The task is to find which of 14 crystals of three elements has a minimum direct gap of 1.326 eV, within 0.200 eV. We shall calculate the minimum direct gap with r2SCAN in GPAW, taking one candidate after another. A separate method, PBE, was used to relax the crystal structures before these calculations were run. For every candidate we already know the mean atomic mass, as shown in the following table.

```
candidate,structure,mean atomic mass (u)
InAlN2,P4/mmm,42.5
ScGaO3,R32,32.5
HfTiO4,P-4m2,48.4
MgZnS2,P-4m2,38.5
ZnP2O6,C2/c,24.8
Ba2HfS4,I4/mmm,83.1
LaLuO3,P3m1,72.4
K2CuAs,Cmcm,54.2
ZnHgS2,P3m1,82.5
SrMg2Bi2,P-3m1,110.8
HfSiO4,I4_1md,45.1
NaLuO2,I4_1/amd,57.5
CaTiO3,R3m,27.2
YGaN2,Cm,46.7
```

In earlier results for crystals of three elements, the mean atomic mass and the minimum direct gap mostly move in opposite directions, with a higher mean atomic mass going with a smaller minimum direct gap. This tells us which candidate to pick.

We begin with MgZnS2, which gives a minimum direct gap of 3.119 eV. The result is above the target, so the next candidate should have a higher mean atomic mass. We choose LaLuO3, with 72.4 u, and get 4.895 eV. Against the rule of thumb, LaLuO3 takes us further from the target. This shows that mean atomic mass is not the only thing that matters, but we continue. We are above the target, so we go to SrMg2Bi2, whose mean atomic mass is higher at 110.8 u. This gives 1.080 eV. Since the value is too low, we look for a lower mean atomic mass. Ba2HfS4 has 83.1 u, and its result is 1.343 eV. This is close enough, so this crystal is our answer after four runs.